Screening crystals that contain lead for a prescribed minimum direct gap

This search goes through 14 crystals that contain lead to find a minimum direct gap of 0.76 eV within 0.09 eV. The calculations use WC in GPAW, one candidate at a time.

For each candidate, the mean nearest-neighbour distance has been calculated before. These values are summarised in the table that follows.

| candidate | structure | mean nearest-neighbour distance (Å) |
|---|---|---|
| CdPbS2 | R-3m | 2.7757 |
| PbTiO3 | P4mm | 1.9980 |
| Pb3TeSeS | P3m1 | 3.0306 |
| PbCl2 | rutile | 2.8672 |
| Pb3Te2Se | I4/mmm | 3.1035 |
| Ti2GePbO6 | P4mm | 1.9407 |
| Pb2TeSe | P3m1 | 3.0051 |
| PbTiO3 | cubic perovskite | 2.1243 |
| SiPb6O8 | F-43m | 2.0043 |
| CdPbSe2 | P-4m2 | 2.7209 |
| SiPb2O4 | I4/mmm | 2.0374 |
| SiPbS3 | R3c | 2.2200 |
| MgPbTeSe | P3m1 | 2.7620 |
| Si5PbN8 | F-43m | 1.8694 |

Earlier results for crystals that contain lead show that those with a larger mean nearest-neighbour distance mostly have a smaller minimum direct gap. This guides the choice among the candidates. For Pb3TeSeS, the first candidate, the minimum direct gap is 0.30 eV. Too low a result calls for a smaller mean nearest-neighbour distance. The candidate CdPbS2, at 2.7757 Å, gives 1.02 eV. Drawing a straight line through the last two results gives a mean nearest-neighbour distance near 2.8677 Å. PbCl2, with a mean nearest-neighbour distance of 2.8672 Å, is the nearest candidate left and yields 2.99 eV. Against expectation, the result for PbCl2 is further from the target. The mean nearest-neighbour distance gives only a rough guide. Since the value is too high, Pb2TeSe is taken next for its larger mean nearest-neighbour distance of 3.0051 Å. The result is 0.79 eV. This crystal is the one that was sought. Its value matches the target of 0.76 eV within the tolerance.